Which biaxial strain in the (001) plane brings the Fermi velocity of Ti2SiC (Pmm2) to 2.32 ×10⁵ m/s, within 0.01 ×10⁵ m/s? PBEsol calculations in GPAW 26.7.0 give the answer. The only available settings are 0, +0.8, +1.6 and +2.4 %.

At 0 %, the first run gives 2.35 ×10⁵ m/s. Because the first run already sits at the end of the available range and its result is too high, the search continues on the one remaining side with +0.8 %, which yields 2.32 ×10⁵ m/s. With this result inside the tolerance, the search is complete.